The task: find the shear strain between [001] and [110] at which BaTiO3 (cubic perovskite) has a minimum direct gap of 1.71 eV, give or take 0.01 eV. Calculations with PBE, run in VASP 6.6.1, will answer it. In this tutorial, the only settings we can run are 0, +1.2, +2.4 and +3.6 %.

To begin, a run at +1.2 % yields 1.83 eV. Too high so far. One run is not enough to tell the direction, so the next calculation is at +2.4 %, giving 1.77 eV.

From the last two runs, a linear estimate puts the target at roughly +3.6 %. We take +3.6 %, the nearest available setting, and obtain 1.71 eV. That is within the tolerance of the target, so the search is finished.